## Crystals that contain gallium with a chosen maximum zone-centre phonon frequency without LO shift

Target: a maximum zone-centre phonon frequency without LO shift of 300 cm⁻¹, within 10 cm⁻¹. Candidates: 8 crystals that contain gallium. Method: PET-OMat-S in UPET, one calculation at a time. From earlier calculations, the bulk modulus is known for every candidate. It is listed below.

| candidate | structure | bulk modulus (GPa) |
|---|---|---|
| Al2GaIn2Sb5 | Imm2 | 42 |
| Al2Ga2SbN3 | Pm | 97 |
| Be2AlGaIr4 | R-3m | 236 |
| GaInAsP | Pmn2_1 | 60 |
| Al2GaAs2N | P3m1 | 75 |
| Ga5P4N | Imm2 | 83 |
| GaAlSb2 | R3m | 48 |
| Al3Ga3BiAs5 | P3m1 | 56 |

In crystals that contain gallium, the maximum zone-centre phonon frequency without LO shift is mostly higher where the bulk modulus is higher. Earlier results show this, and we use it to choose.

The first candidate is Al3Ga3BiAs5. Its maximum zone-centre phonon frequency without LO shift comes out at 361 cm⁻¹.

Too high. Next comes a crystal with a lower bulk modulus, Al2GaIn2Sb5 (42 GPa). Result: 296 cm⁻¹.

This is the crystal that was sought.